### Finding the biaxial strain in the (001) plane at which NbVCN (P4/mmm) reaches a given Fermi velocity

Using PBEsol in VASP 6.6.1, we search for the biaxial strain in the (001) plane at which the Fermi velocity of NbVCN (P4/mmm) lies within 0.040 ×10⁵ m/s of 5.015 ×10⁵ m/s. We are restricted to the settings -2.4, -1.2, 0, +1.2 and +2.4 %, and no other runs can be performed.

Starting at +1.2 %, we find 5.115 ×10⁵ m/s. That lies too high, but with only one result we cannot yet tell which way to move. A second run at -1.2 % gives 5.492 ×10⁵ m/s. Drawing a straight line through the last two results, we expect the target near +1.8 %. We therefore run at +2.4 %, the closest setting available, and obtain 5.027 ×10⁵ m/s. Since this is close enough to the target of 5.015 ×10⁵ m/s, no further runs are needed.